Finding the biaxial strain in the (001) plane that gives Si2N2O (Cmc2_1) a target minimum direct gap

Goal: the biaxial strain in the (001) plane at which Si2N2O (Cmc2_1) has a minimum direct gap of 4.845 eV, within 0.030 eV. Calculations with PBE+D3(BJ) in SIESTA. Choice of setting is restricted to 0, +1, +2 and +3 %.

Start at 0 %, giving 5.383 eV. Too high at the first run, which used the outermost setting. The next run therefore uses +1 % and gives 5.208 eV.

A straight line through the last two runs reaches the target near +3.1 %. The nearest available setting is +3 %, which gives 4.841 eV. The target of 4.845 eV is met within tolerance, so the search stops here.